We search for the pressure at which the lattice parameter a of HfRh3 (Cu3Au type) reaches 3.906 Å within 0.003 Å, computing each run with r2SCAN in GPAW 26.7.0. The setup permits runs at 0, 4, 8 and 12 GPa. No intermediate or further settings enter the calculation.

We start at 0 GPa and obtain 3.929 Å. So far the value is too high. We know that pressure usually shortens the lattice parameters. The next run therefore uses 4 GPa and returns 3.908 Å. This is close enough to the target of 3.906 Å, and the protocol ends after two runs.